## Which of the crystals of space group R-3m has the wanted linear thermal expansion coefficient at 300 K

We seek, among 14 crystals of space group R-3m, one with a linear thermal expansion coefficient at 300 K of 19 ×10⁻⁶/K (tolerance 1 ×10⁻⁶/K). Candidates are calculated one by one with PBEsol in VASP.

Earlier calculations give the bulk modulus of each candidate, listed below.

| candidate | bulk modulus (GPa) |
|---|---|
| YTlS2 | 52 |
| TlBiS2 | 48 |
| As | 57 |
| CsYTe2 | 30 |
| GaInO2 | 145 |
| LiCoO2 | 161 |
| K4ZnP2 | 18 |
| HfV2B6 | 279 |
| NaTiO2 | 134 |
| KLaO2 | 72 |
| AgInTe2 | 62 |
| CaHgO2 | 75 |
| LuY2B6 | 177 |
| Hf2TiB6 | 264 |

Earlier results suggest that, for crystals of space group R-3m, a higher bulk modulus usually comes with a smaller linear thermal expansion coefficient at 300 K, so we choose accordingly. Starting with Hf2TiB6, the calculated linear thermal expansion coefficient at 300 K is 5 ×10⁻⁶/K. Since the value falls short of the target, we choose a lower bulk modulus: KLaO2 (72 GPa), which gives 14 ×10⁻⁶/K. The result is too low, so a crystal with a lower bulk modulus comes next: K4ZnP2, with a bulk modulus of 18 GPa. It gives 26 ×10⁻⁶/K. Since the value exceeds the target, we choose a higher bulk modulus: AgInTe2 (62 GPa), which gives 19 ×10⁻⁶/K. This is the crystal we were looking for, so the search ends here.